# Selecting among crystals that contain phosphorus a crystal with a chosen shear modulus

We wish to identify which of 8 crystals that contain phosphorus comes within 2.0 GPa of a shear modulus of 46.3 GPa. Each candidate is calculated separately in CP2K with revPBE+D3(BJ).

Earlier calculations have already given the volume per atom of every candidate. These values are collected in the following table.

```
candidate,structure,volume per atom (Å³)
ZnSnP2,I-42d,22.1
Al2AsP,R3m,20.9
B3SbP2,Imm2,13.0
Al3As2P,P3m1,21.3
AlP,rock salt,15.2
ZnGeP2,I-42d,19.4
SrHgPBr,Pmm2,28.5
In2SbP,R3m,29.9
```

Within crystals that contain phosphorus, earlier results show that the shear modulus is mostly lower when the volume per atom is larger. This observation guides the choice that follows.

For the first run we choose ZnSnP2, and obtain 40.5 GPa. The result lies below the target. We therefore turn to Al3As2P, which has a smaller volume per atom of 21.3 Å³, and obtain 45.1 GPa. This crystal therefore meets the target of 46.3 GPa, and the search is complete. It took two runs.